Question: which of 12 tin-doped crystals has a maximum gap near the Fermi level of 0.39 eV, within 0.09 eV? The maximum gap near the Fermi level is calculated with PBE in VASP, one candidate at a time. Earlier calculations give the change in volume per atom of each candidate:

| candidate | crystal structure | defect | change in volume (%) |
|---|---|---|---|
| Al2GaInN4 | R3m | Sn-doped, cell of 32 atoms | 0.4 |
| SiGeO4 | P-42_1m | Sn-doped, cell of 24 atoms | 4.0 |
| AlFeBi2O6 | R3 | Sn-doped, cell of 30 atoms | -0.9 |
| YSc2InN4 | I-4m2 | Sn-doped, cell of 32 atoms | 0.3 |
| Cs2GeCl6 | Fm-3m | Sn-doped, cell of 36 atoms | 1.1 |
| Si5GeN8 | R-3m | Sn-doped, cell of 28 atoms | 4.7 |
| Si3Ge3N8 | P31c | Sn-doped, cell of 28 atoms | 4.4 |
| InOF | Fddd | Sn-doped, cell of 24 atoms | 1.4 |
| AlInAsP | P3m1 | Sn-doped, cell of 36 atoms | 1.5 |
| In2O3 | R-3c | Sn-doped, cell of 30 atoms | 0.9 |
| AlGa2P3 | P3m1 | Sn-doped, cell of 24 atoms | 2.6 |
| Al5As4P | Imm2 | Sn-doped, cell of 30 atoms | 1.9 |

For tin-doped crystals, earlier results suggest that the maximum gap near the Fermi level is mostly larger where the change in volume per atom is larger, so the choice follows the change in volume per atom.

1. Starting with Sn-doped SiGeO4, the calculated maximum gap near the Fermi level is 2.34 eV.
2. To come down, the next choice is Sn-doped YSc2InN4, whose change in volume per atom of 0.3 % is smaller. It gives 0.42 eV.

With this result the search has found its crystal, after two runs.